The goal is to find, among 10 crystals of three elements, a crystal whose longitudinal speed of sound is 6.493 km/s to within 0.100 km/s. The longitudinal speed of sound was computed with SevenNet-l3i5 in SevenNet, candidate by candidate. From earlier calculations we already know the volume per atom of every candidate:

```
candidate  structure  volume per atom (Å³)
HfNbO4        I4_1md                 12.57
TiCo6Si6      P6/mmm                 11.77
W4Si7Ge         Imm2                 13.93
AgReO4        I4_1/a                 15.15
Y3GaO6            R3                 13.54
HfMoN           P3m1                 13.48
CoAgSb4       P2_1/c                 23.24
FeRu5Sn6        C2/m                 19.62
InCu2Ag           Pm                 15.95
CuAsO           Pnma                 14.86
```

The earlier results for crystals of three elements point to a trend: a larger volume per atom mostly goes along with a lower longitudinal speed of sound. That's what guides the choice here. The first candidate is Y3GaO6, and its longitudinal speed of sound comes out at 6.350 km/s. Too low. Moving to a smaller volume per atom, the next candidate is HfMoN (13.48 Å³), which gives 5.682 km/s. HfMoN went in the opposite direction to what the volume per atom suggested, so the volume per atom is only a rough guide. Since the result is below the target, I picked a crystal with a smaller volume per atom, TiCo6Si6 with 11.77 Å³, and got 7.305 km/s. A straight line through the last two results puts the target at a volume per atom of about 12.63 Å³. Of the candidates left, HfNbO4 is closest (12.57 Å³), and it gives 6.426 km/s. This one meets the target of 6.493 km/s, so the search ends here after four runs.